At what pressure does the band gap of MoTeSe (P6_3mc) reach 0.661 eV, to within 0.020 eV? We answer this with calculations using HSE06@PBE in GPAW. All geometries were taken from earlier relaxations with rev-vdW-DF2. The settings at which a run can be made are 0, 2, 4 and 8 GPa, and none besides.

We begin at 0 GPa and obtain 1.045 eV.

The opening run, at an extreme setting, gave too high a value. That leaves settings on a single side. Next is 2 GPa, with a result of 0.911 eV.

A straight line through the last two runs reaches the target at about 5.7 GPa. The nearest available setting is 4 GPa, which gives 0.816 eV.

A linear estimate from the last two runs puts the target at roughly 7.3 GPa. The nearest setting we can use is 8 GPa, and there the result is 0.674 eV.

This lies within the tolerance, so we are finished after four runs.